The band gap of ZrPbN2 (P3m1) is to reach 0.596 eV within 0.030 eV. The pressure needed is found by calculations with LDA in VASP 6.6.1. Of all settings, only 0, 1.5, 3, 4.5 and 6 GPa can be used for runs.

At 0 GPa: 0.780 eV. The first run used the extreme setting, and its value was too high, so only settings on one side remain. Next is 1.5 GPa, giving 0.600 eV. The search is complete after two runs, as this result lies within tolerance.